A degree of spin polarisation near the Fermi level of 11.9 %, within 2.0 %, is to be found among 9 crystals of space group P4/mmm that contain germanium. Calculations with r2SCAN in the unnamed code are carried out for one candidate at a time.

For all candidates the mean atomic mass is known in advance. The values are given in the following table.

```
candidate  mean atomic mass (u)
VCd2Ge                    87.10
FeNi2Ge                   61.47
VAl2Ge                    44.38
TaRu2Ge                  113.93
VZn2Ge                    63.58
ZrVGe2                    71.86
Co5Si3Ge2                 52.42
CoNiGe2                   65.72
HfVGe2                    93.67
```

Among crystals of space group P4/mmm that contain germanium, earlier results indicate that the degree of spin polarisation near the Fermi level is mostly higher where the mean atomic mass is higher. The candidates are selected with this in mind.

The first candidate is VCd2Ge, for which a degree of spin polarisation near the Fermi level of 55.6 % is obtained. Since the value exceeds the target, a candidate with a lower mean atomic mass is chosen, namely VAl2Ge (44.38 u). The calculation yields 3.1 %. A linear estimate from the last two results puts the target at a mean atomic mass of about 51.54 u. The closest remaining candidate is Co5Si3Ge2 (52.42 u), for which 9.2 % is obtained. If the last two results are joined by a straight line, the target corresponds to a mean atomic mass of about 55.98 u. Among the remaining crystals, FeNi2Ge, at 61.47 u, lies nearest. It yields 11.9 %. The result lies within the tolerance of the target, so this is the crystal that was looked for, and the search is concluded after four runs.